**Biaxial strain in the (010) plane and the mean nearest-neighbour distance of NbMo3S8 (Imm2)**

The question addressed here is at which biaxial strain in the (010) plane the mean nearest-neighbour distance of NbMo3S8 (Imm2) comes to 2.4188 Å, allowing a deviation of 0.0008 Å. Calculations with PBE+D3(BJ), run in the unnamed plane-wave code, are used to answer it. Calculations in this data set can be run only at 0, +0.8, +1.6 and +2.4 %, and no intermediate settings are available.

At 0 %, the starting point, the calculation yields 2.4089 Å. The value so far was too low, and since stretching a crystal usually moves its atoms apart, the search moved to +0.8 %, which gave 2.4140 Å. According to a linear estimate based on the last two runs, the target is reached at about +1.55 %. The nearest available setting is +1.6 %, where the result is 2.4193 Å. As this lies within the tolerance of the target, the search ended at this point.